We search 14 films that contain titanium for a density of states near the Fermi level of 0.59 states/eV per atom, within 0.05 states/eV per atom. Each candidate is calculated in turn with PBEsol in Quantum ESPRESSO. For each candidate, the mean nearest-neighbour distance is known from earlier work. The table collects these results.

| candidate | crystal structure | film | mean nearest-neighbour distance (Å) |
|---|---|---|---|
| ZrTi3N4(110) | P4/mmm | 6.5 Å | 2.0603 |
| TiW2(11-20) | CdI2 type | 8.9 Å | 2.6254 |
| Ti3Ta2(0001) | – | 12 Å, Ta at the surface | 2.8482 |
| TiNbC2(11-20) | R-3m | 7.7 Å | 2.1071 |
| TiMo2(010) | P2_1/m | 8.8 Å | 2.5996 |
| Hf2Ti2C3N(11-20) | R-3m | 7.9 Å | 2.1183 |
| TiNbO4(100) | I-4m2 | 7.8 Å | 1.8772 |
| Ti5VN6(100) | C2/m | 18.8 Å | 2.0455 |
| TiNbC(11-20) | P3m1 | 4.6 Å | 2.0368 |
| Ti4VSi3(001) | – | 10 Å, V at the surface | 2.4744 |
| ZrTi(10-10) | P-3m1 | 5.3 Å | 2.7125 |
| HfTi2CN2(010) | Imm2 | 8.7 Å | 2.0768 |
| TiB2(11-20) | P6/mmm | 10.6 Å | 1.9291 |
| TiNbCu2(110) | P4mm | 6.6 Å | 2.5273 |

Among films that contain titanium, earlier results link a larger mean nearest-neighbour distance to a higher density of states near the Fermi level in most cases. This guides the search.

TiW2(11-20) is calculated first. It gives 1.06 states/eV per atom. The result is too high. We turn to a smaller mean nearest-neighbour distance and choose Ti4VSi3(001) (2.4744 Å). It yields 0.87 states/eV per atom. This is too high. So a crystal with a smaller mean nearest-neighbour distance is next: Hf2Ti2C3N(11-20), with a mean nearest-neighbour distance of 2.1183 Å. It gives 0.30 states/eV per atom. The search aimed at 0.59 states/eV per atom. From the results and the guiding rule, the mean nearest-neighbour distance of the wanted crystal should fall between 2.1183 Å and 2.4744 Å. No untried candidate lies there. The value for Ti4VSi3(001), 0.87 states/eV per atom, came closest. The search therefore ended without a result.